Biaxial strain in the (001) plane as a control parameter for the mean nearest-neighbour distance of MoAs (I4_1md)

This section describes a search for the biaxial strain in the (001) plane that brings the mean nearest-neighbour distance of MoAs (I4_1md) to 2.548 Å, with a tolerance of 0.001 Å. All runs use PBEsol in VASP. The available settings are limited to -1, -0.5, 0, +0.5 and +1 %, and no runs are possible at other values.

The first run is made at 0 % and gives 2.535 Å. The next setting is +1 %, since the value so far is too low and stretching a crystal usually moves its atoms apart. The run with +1 % returns 2.548 Å. The search therefore ends, the target of 2.548 Å having been reached within the tolerance after two runs.